Goal: the strain along [001] under uniaxial stress at which Mg2CuGeO4 (Cm) has a mean nearest-neighbour distance of 2.0592 Å, within 0.0007 Å. Calculations with optB88-vdW in SIESTA 5.4.2. Settings other than -1.5, -0.75, 0, +0.75 and +1.5 % cannot be run.

First run at -1.5 %: 2.0481 Å.
So far the value is too low. It is known that stretching a crystal usually moves its atoms apart, so the next run uses -0.75 % and gives 2.0532 Å.
A straight line through the last two results points to about +0.13 %. 0 % is the nearest setting and gives 2.0579 Å.
Moving further the same way, to +1.5 %: 2.0652 Å.
Between 0 % and +1.5 % the target is crossed. Next +0.75 %, giving 2.0612 Å.
The search ends with no setting in tolerance. The results for the neighbouring settings 0 % and +0.75 % bracket the target of 2.0592 Å. 0 % comes closest, at 2.0579 Å. Interpolating linearly between them gives about +0.30 %.